For CsSnBr3 (Pnma), the share of Br replaced by Cl is varied until the lattice parameter b is within 0.010 Å of 4.426 Å. The runs use PBEsol in the unnamed plane-wave code. No runs can be made at settings other than 0, 16.7, 58.3, 91.7 and 100 %.

The initial run is at 0 %. It gives 4.472 Å. The first run used the setting at one end of the range. Its value was too high. Only settings on one side are left, so 16.7 % is next. It gives 4.422 Å. This run is within the tolerance. No further settings are tried.